For AlGa2In2Sb5 (Cm), which share of Sb replaced by As gives a Debye temperature of 248 K, to within 2 K? Calculations with MACE-MPA-0, run in MACE 0.3.16, will tell us. The set of available settings is limited to 0, 40, 60, 80 and 100 %.

At 100 %, the first calculation gives 257 K. At the extreme setting the value is too high. With no setting further out to try, the search has to continue on the opposite side, and 60 % is the next candidate. Its result is 240 K. A linear estimate from the last two runs puts the target at about 79 %. The nearest setting we can use is 80 %, giving 249 K. This result is close enough to the target, so no further runs are needed.